## Volume per atom of AlCu2Ir (R3m) as a function of pressure

The pressure at which AlCu2Ir (R3m) attains a volume per atom of 12.29 Å³, within 0.02 Å³, is sought through calculations with PET-OMAD-S in UPET. Values exist only at 0, 2.5, 5 and 7.5 GPa, with no intermediate settings.

The first run, at 0 GPa, gives 12.60 Å³. The result is too high, and because pressure lowers the volume per atom, the correction points toward 2.5 GPa. The run there gives 12.44 Å³.

By a straight line through the two latest runs, the target lies at about 4.8 GPa, so 5 GPa is next, giving 12.29 Å³. The target of 12.29 Å³ is thus met within the tolerance.